## Solving for strain along [110] under uniaxial stress: the uniaxial stress of YN (rock salt)

We look for the strain along [110] under uniaxial stress that brings the uniaxial stress of YN (rock salt) to 4.16 GPa within 0.50 GPa, using PBE in Quantum ESPRESSO 7.5. The set of possible settings consists of -1.6, -0.8, +0.8 and +1.6 % and nothing in between.

We begin with -1.6 %. The result is -4.86 GPa. The current result is too low. We use the fact that more stretching needs more tensile stress and choose -0.8 % as the next setting. This run gives -2.39 GPa. Through the last two results, a straight line hits the target near +1.32 %. At +1.6 %, the nearest setting we can use, we get 4.50 GPa. With this run the target 4.16 GPa is met within the tolerance. The search is complete after three runs.

The following table collects the runs in the sequence in which they are carried out.

| strain (%) | uniaxial stress (GPa) |
|---|---|
| -1.6 | -4.86 |
| -0.8 | -2.39 |
| 1.6 | 4.50 |